At which number of layers does the minimum direct gap of MoSe2 (R3m) reach 1.469 eV, within 0.010 eV? Calculations with LDA in GPAW answer this. Geometries were relaxed with PBE+D3(BJ) in a preceding step. Runs are possible only at 1, 2, 3 and 4 layers.

The search starts at 3 layers with a result of 1.392 eV. To find the direction from a result that is too low, a second run is made at 4 layers, giving 1.317 eV.

Since the last step led away from the target, the search turns to 2 layers, which gives 1.465 eV. With this result inside the tolerance, the search for 1.469 eV is complete.

The following table gives every run in order of execution.

| layers | minimum direct gap (eV) |
|---|---|
| 3 | 1.392 |
| 4 | 1.317 |
| 2 | 1.465 |